This entry searches for the thickness of a film with (110) faces at which Mg4ZnO5 (I4/m) has a mean nearest-neighbour distance of 2.035 Å, within 0.003 Å. All runs use SevenNet-l3i5 in SevenNet. Runs are available only at 4.7, 9.4, 14.2 and 18.9 Å.

Starting at 18.9 Å gives 2.077 Å. The first run sat at an extreme setting and came out too high. That leaves settings on one side only. 9.4 Å is next. It gives 2.035 Å. This is within the tolerance. The search ends.